## Finding the strain along [001] under uniaxial stress that gives AlGa2As2P (Imm2) a prescribed minimum direct gap

For AlGa2As2P (Imm2), the minimum direct gap depends on the strain along [001] under uniaxial stress. The aim is to find the setting that gives 1.01 eV within a tolerance of 0.01 eV, and PBE calculations in VASP 6.6.1 are used for this. Calculations can be carried out at the following settings only: -1.2, 0, +1.2 and +2.4 %.

At 0 %, the calculation yields 1.07 eV. The value exceeds the target, but one run does not show which way to go. A further run at +1.2 % is made, and 1.01 eV is obtained. The required value, 1.01 eV, is reproduced within the tolerance, and the search is concluded.